**Screening crystals that contain copper for a given degree of spin polarisation near the Fermi level**

The aim is to find, among 9 crystals that contain copper, a crystal whose degree of spin polarisation near the Fermi level is 99.4 % to within 3.0 %. The degree of spin polarisation near the Fermi level was computed with SCAN in VASP, one candidate at a time. All structures were taken from an earlier relaxation with PBEsol.

The following table gives the known mean atomic mass of each candidate.

```
candidate   structure  mean atomic mass (u)
GaCoCu2       Heusler                  63.9
Pr2CuO4        I4/mmm                  58.5
TiNbCu3          I4mm                  66.3
Sr2CuSbO6       Fm-3m                  45.7
AlFeCu3Pd3      P-4m2                  74.1
In2CoCu         P-6m2                  88.0
KVCu3S4         P-43m                  45.4
Co2CuRu          Imm2                  70.6
KMnCu3S4        P-43m                  45.9
```

Among crystals that contain copper, a higher mean atomic mass mostly goes with a lower degree of spin polarisation near the Fermi level, according to earlier results. This guides which candidate to try next. The first candidate is In2CoCu, whose degree of spin polarisation near the Fermi level comes out as 19.8 %. This is too low, so the next candidate should have a lower mean atomic mass. We chose KMnCu3S4, with a mean atomic mass of 45.9 u, which gives 100.0 %. This crystal is the one we were looking for, and the search ends here.